# Strain along [001] under uniaxial stress as a control on the mean nearest-neighbour distance of NiWO4 (P2/c)

At which strain along [001] under uniaxial stress does the mean nearest-neighbour distance of NiWO4 (P2/c) reach 1.8853 Å, within 0.0005 Å? I answer this question with calculations using PBEsol in VASP. Calculations are available only at the following settings: -1.5, -0.75, 0, +0.75 and +1.5 %.

At +1.5 %, the starting point, the result is 1.8903 Å. The value so far is too high. Since stretching a crystal usually moves its atoms apart, I move to +0.75 %, which gives 1.8876 Å. On a linear estimate from the last two runs, the target lies at about +0.11 %. The next run was therefore at 0 %, which is as close as the settings allow, and it gives 1.8850 Å. The result falls within the tolerance, and three runs were enough to reach it.